I looked among 11 crystals that contain oxygen for a maximum zone-centre phonon frequency without LO shift of 1175.4 cm⁻¹, within 30.0 cm⁻¹. The maximum zone-centre phonon frequency without LO shift was calculated for one candidate after another, with r2SCAN in VASP. The following table shows, for every candidate, the mean nearest-neighbour distance known from earlier calculations.

```
candidate,structure,mean nearest-neighbour distance (Å)
Sr2MoO4,I4/mmm,2.1350
WO3,P6/mmm,1.9057
TiO2,rutile,1.9518
La2TeO2,I4/mmm,2.6258
SiO2,P3_221,1.6125
CrBO3,R-3c,1.5026
TiPbSeO2,P4/mmm,2.2800
Sr2TiO4,I4/mmm,2.1125
AlInCu2O4,P-3m1,1.9019
MgTiO3,R3m,1.8711
VO2,P4_2/mnm,1.9031
```

For crystals that contain oxygen, earlier results indicate that a larger mean nearest-neighbour distance mostly goes with a smaller value of maximum zone-centre phonon frequency without LO shift, and I chose the candidates with this in mind.

A first run for CrBO3 gives 1246.5 cm⁻¹. The result lies above the target, so the next candidate was SiO2, with a larger mean nearest-neighbour distance of 1.6125 Å. Its result is 1166.1 cm⁻¹. This is the crystal sought, with a value that matches 1175.4 cm⁻¹ within the tolerance.